We seek the strain along [110] under uniaxial stress at which CdTe (zinc blende) has a volume per atom of 35.424 Å³, to within 0.020 Å³, and determine it with r2SCAN calculations in the unnamed plane-wave code. Only a discrete set of settings can be examined here, namely -1.6, -0.8, 0, +0.8 and +1.6 %.

We begin at 0 % and obtain 35.252 Å³.

The value so far is too low. Since stretching a crystal usually gives it more volume, the next setting lies on the side that corrects this, and it is +1.6 %. It gives 35.427 Å³. With this result inside the tolerance, the search is complete. It took two runs.